The task is set for Ga5InN6 (Cm). At which biaxial strain in the (001) plane does its strain normal to the plane come to 0.9 %, within 0.1 %? Calculations with SevenNet-0 in SevenNet 0.13.0 are used to answer this. No settings other than -1, -0.5, +0.5 and +1 % can be used for the runs.

First, -0.5 % is tried. It gives 0.4 %. -1 % is chosen next. The reason is that the current value is too low and a crystal that is stretched in a plane usually gets thinner across it. The run at -1 % gives 0.9 %. This lies within the tolerance of the target. The search is finished after two runs.